This section looks for a density of 13.85 g/cm³, to within 0.30 g/cm³, among 13 crystals of space group Immm that contain carbon. The density of each candidate is computed separately with PET-MAD-S 1.6 in UPET. The table below gives the known mean atomic mass of every candidate.

| candidate | mean atomic mass (u) |
|---|---|
| ZrHf4C5 | 86.5 |
| TaNb2CN2 | 67.8 |
| Nb3CN2 | 53.1 |
| HfTa2C3 | 96.1 |
| Ta3Mo2C5 | 79.5 |
| Ti2VC3 | 30.5 |
| Ta4WC5 | 96.8 |
| Zr2HfCN2 | 66.8 |
| Ta3W2C5 | 97.1 |
| Zr3CN2 | 52.3 |
| Ta3Nb2C5 | 78.9 |
| Hf3CN2 | 95.9 |
| ZrNb2C3 | 52.2 |

Earlier results for crystals of space group Immm that contain carbon show that those with a higher mean atomic mass mostly have a higher density. This trend guides the choice of candidates.

A first calculation for Ti2VC3 gives 5.15 g/cm³.

The result falls short of the target. The next candidate therefore has a higher mean atomic mass: ZrHf4C5 (86.5 u), which gives 11.38 g/cm³.

This is too low, so a crystal with a higher mean atomic mass is next: Ta3W2C5, with a mean atomic mass of 97.1 u. It gives 14.96 g/cm³.

From a straight line through the two latest results, the target corresponds to a mean atomic mass of roughly 93.8 u. Among the remaining crystals, Hf3CN2 (95.9 u) is closest. Its result is 13.34 g/cm³.

The value is too low, so we turn to Ta4WC5, whose mean atomic mass is higher at 96.8 u. Its result is 14.70 g/cm³.

Being above the target, this calls for a lower mean atomic mass. HfTa2C3, at 96.1 u, gives 13.89 g/cm³.

With a result inside the tolerance, this is the crystal sought, found after six runs.